The task is to find, among 12 point defects in crystals that contain arsenic, one with a change in volume per atom of 1.2 %, give or take 0.1 %. Candidates are calculated one by one with r2SCAN in the unnamed plane-wave code. Previous calculations supply the distance to the site's neighbours of all the candidates, gathered in the table below.

| candidate | crystal structure | defect | mean distance to neighbours (Å) |
|---|---|---|---|
| Al4Ga2As3P3 | P3m1 | Be-doped, cell of 48 atoms | 2.2581 |
| ZnSnAs2 | I-42d | S-doped, cell of 32 atoms | 2.5493 |
| BaNi2As2O8 | R-3 | P-doped, cell of 52 atoms | 1.5512 |
| Al5GaAs3P2N | Cm | Sb-doped, cell of 36 atoms | 2.5489 |
| Al4Ga2Sb5As | P3m1 | Mg-doped, cell of 48 atoms | 2.7398 |
| GaIn3As2N2 | P-4m2 | 12.5% Sn | 2.5657 |
| Cu3AsS4 | I-42m | I-doped, cell of 32 atoms | 2.7149 |
| BaRu2As2 | I4/mmm | Sb-doped, cell of 25 atoms | 2.5664 |
| Mg2Si2AsP3 | C2 | Te-doped, cell of 64 atoms | 2.7132 |
| AlInAs2 | I-42d | 10% Pb | 2.7875 |
| AlIn2As3 | P3m1 | Ge-doped, cell of 48 atoms | 2.5958 |
| Zn2GeSnAs4 | I-4 | Si-doped, cell of 40 atoms | 2.3872 |

Previous results for point defects in crystals that contain arsenic suggest a useful rule: where the distance to the site's neighbours is larger, the change in volume per atom is mostly larger too. The search makes use of this.

First up is P-doped BaNi2As2O8: its change in volume per atom comes out at −0.9 %. Too low, so we turn to a larger distance to the site's neighbours, choosing Si-doped Zn2GeSnAs4 (2.3872 Å), which gives −1.7 %. Here the rule of thumb fails: the value for Si-doped Zn2GeSnAs4 moves away from the target, so the distance to the site's neighbours cannot be all that matters. The search carries on. Since the value is below the target, a crystal with a larger distance to the site's neighbours comes next. AlInAs2 with 10% Pb, whose distance to the site's neighbours is 2.7875 Å, yields 1.2 %. This crystal is the one the search set out to find.